Screening of crystals that contain ruthenium for a target bulk modulus

Among 13 crystals that contain ruthenium, one with a bulk modulus of 286.9 GPa, within 6.0 GPa, is sought. The bulk modulus is calculated for one candidate at a time at the PBEsol level with VASP.

The formation energy of each candidate, as known from earlier calculations, is listed in the following table.

```
candidate           formation energy (eV/atom)
TaRuWMo (F-43m)                        -0.0900
NbAl2Ru (I-4m2)                        -0.3515
Hf2NiRu (P4/mmm)                       -0.5875
Al2RhRu (P4/mmm)                       -0.9026
Al2NiAgRu (I4mm)                       -0.4346
RhRu3 (Cu3Au type)                      0.0780
AlGaRu2 (P4/mmm)                       -0.4697
Hf2AlRu3 (P-3m1)                       -0.7746
PtRu5 (Pmmn)                            0.0077
NbPtIrRu (P4mm)                        -0.2175
NbCoRuMo (Pmmm)                        -0.0277
Ti3Ru2W (P4/mmm)                       -0.4931
Al4RuOs (C2/m)                         -0.6073
```

Among crystals that contain ruthenium, a higher bulk modulus has mostly been found together with a higher formation energy in earlier work. The selection is guided accordingly.

1. PtRu5 is calculated first and gives 339.4 GPa.
2. Since this result is too high, a crystal with a lower formation energy is selected next: NbPtIrRu, with -0.2175 eV/atom, which gives 286.9 GPa.

This crystal is therefore the one sought, and the search was ended after two runs.